Finding the biaxial strain in the (001) plane that gives ZrN (rock salt) the wanted volume per atom

To find out at which biaxial strain in the (001) plane the volume per atom of ZrN (rock salt) equals 12.389 Å³ within 0.030 Å³, a series of PET-MAD-S 1.6 runs was made in UPET 0.3.1. Runs exist for -1, 0, +1 and +2 % and for no other settings.

We start at 0 %, which gives 12.163 Å³. So far the result is too low. We know that stretching a crystal usually gives it more volume, so the search moves to +2 %. That run gives 12.576 Å³. From the last two runs, a linear estimate gives roughly +1.1 %. The next run is at +1 %, the nearest available, and gives 12.371 Å³. That is within the tolerance, so the search stops here.

The table below lists every run from the text above, from first to last.

| strain (%) | volume per atom (Å³) |
|---|---|
| 0 | 12.163 |
| 2 | 12.576 |
| 1 | 12.371 |